### Biaxial strain in the (0001) plane as a control on the mean nearest-neighbour distance of LaCeO3 (P3m1)

Using CHGNet 0.3.0 in the chgnet package, we searched for the biaxial strain in the (0001) plane giving a mean nearest-neighbour distance of 2.420 Å for LaCeO3 (P3m1), to within 0.002 Å. Only the settings 0, +0.8, +1.6 and +2.4 % were accessible to the calculations.

Starting at 0 %, we obtained 2.398 Å. The value was too low. Since stretching a crystal usually moves its atoms apart, the next run used +0.8 %, which gave 2.409 Å. Following a straight line through the previous two runs to about +1.60 %, we ran at the nearest setting, +1.6 %, and obtained 2.421 Å. The value was within the tolerance, which ended the search.